The biaxial strain in the (100) plane required for the Fermi velocity of ZnAgPt2 (Pmmm) to reach 7.644 ×10⁵ m/s, within a tolerance of 0.020 ×10⁵ m/s, is located by a series of PBEsol runs in the unnamed plane-wave code. Calculations were restricted to -2, -1, 0, +1 and +2 %.

The first run, at 0 %, gives 7.970 ×10⁵ m/s. Being too high, this value is followed by a second run at -2 %, which is needed to determine the direction of change and gives 8.129 ×10⁵ m/s. The last step went in the wrong direction, so +1 %, on the other side, is tried next, giving 7.813 ×10⁵ m/s. From a straight line through the two most recent results, the target is expected at about +2.6 %. At +2 %, the nearest available setting, 7.632 ×10⁵ m/s is obtained. With this value, the target of 7.644 ×10⁵ m/s is reached within the tolerance after four runs, and the search was stopped.